We want the biaxial strain in the (0001) plane at which the minimum direct gap of WMoSe4 (P-6m2) comes to 1.407 eV, give or take 0.020 eV. Calculations with GFN1-xTB in tblite should tell us. The settings available for runs are -1.2, 0, +1.2 and +2.4 %, and only those.

We start at 0 % and get 1.284 eV.

That is too low, and one run does not show which way to move, so the second run goes at +1.2 %. It gives 1.171 eV.

From the last two runs, a linear estimate lands at about -1.3 %. The closest setting we can use is -1.2 %. Result: 1.410 eV.

Close enough to the target of 1.407 eV, so we are done after three runs.

All of the runs mentioned so far are summarised below, in the sequence in which they were made.

```json
[
  {"strain (%)": 0, "minimum direct gap (eV)": 1.284},
  {"strain (%)": 1.2, "minimum direct gap (eV)": 1.171},
  {"strain (%)": -1.2, "minimum direct gap (eV)": 1.410}
]
```